# Which strain along [001] under uniaxial stress gives Ni2SiGe (Pmm2) the wanted Fermi velocity

The goal is to find the strain along [001] under uniaxial stress at which the Fermi velocity of Ni2SiGe (Pmm2) comes to 5.943 ×10⁵ m/s, give or take 0.002 ×10⁵ m/s. The tool for this is PBEsol, run in Quantum ESPRESSO. Runs were possible at a fixed set of values, namely 0, +0.8, +1.6 and +2.4 %.

The first run, at +1.6 %, gives 5.937 ×10⁵ m/s.

The result lies below the target. A second run, at +2.4 %, is needed to find the direction. It yields 5.942 ×10⁵ m/s.

That is within the tolerance, so the search ends here.